Among 10 crystals of space group Pm, one with a formation energy of -0.4108 eV/atom ± 0.1000 eV/atom is sought. Each candidate is calculated in turn, using vdW-DF-cx in SIESTA.

Candidates, with mean atomic mass as already known:

| candidate | mean atomic mass (u) |
|---|---|
| LiNbAlBiO6 | 43.18 |
| TaMoTe4 | 131.22 |
| Ga3InSb3P | 90.03 |
| PtReTe2Se2 | 132.41 |
| ZrTa3Si3Ge | 98.87 |
| LiScNbAlO6 | 26.78 |
| Sn4Te5S3 | 100.75 |
| Ni2PtSi2Ge | 73.54 |
| W3MoTe8 | 139.02 |
| NbAlBr2N2 | 51.28 |

The choice relies on earlier results for crystals of space group Pm: where the mean atomic mass is higher, the formation energy is mostly higher.

1. First candidate: Sn4Te5S3. Its formation energy is -0.2486 eV/atom.
2. Above target. Ga3InSb3P, whose mean atomic mass is lower at 90.03 u, gives -0.1066 eV/atom.
3. Against the rule of thumb, Ga3InSb3P lies further from the target. So mean atomic mass does not decide alone. The search goes on. A candidate with a lower mean atomic mass should bring the value down. The next one is NbAlBr2N2, whose mean atomic mass is 51.28 u, and it gives -1.1741 eV/atom.
4. From a straight line through the last two points, the target corresponds to a mean atomic mass of about 78.99 u. Ni2PtSi2Ge, at 73.54 u, comes nearest among those left and yields -0.3706 eV/atom.

This meets the target. Result: Ni2PtSi2Ge, -0.3706 eV/atom, after four runs.